The aim is to find the strain along [001] under uniaxial stress at which the band gap of Mg3Al2N4 (C2/c) reaches 2.71 eV, within 0.01 eV. This is determined by a series of PBE calculations in GPAW 26.7.0. Within this study, a crystal can be evaluated at -3, -1.5, 0, +1.5 and +3 % only.

The first run, at 0 %, gives 2.66 eV.

The value is too low. Since one run alone does not indicate the direction, a further calculation is performed at -3 %. It yields 2.76 eV.

The last two results, joined by a straight line, point to about -1.5 %. Calculation at the nearest available setting, -1.5 %, returns 2.72 eV.

The target is reached at -1.5 %, where the calculated value is 2.72 eV.

The following table summarises all runs in the sequence in which they were performed.

| strain (%) | band gap (eV) |
|---|---|
| 0 | 2.66 |
| -3 | 2.76 |
| -1.5 | 2.72 |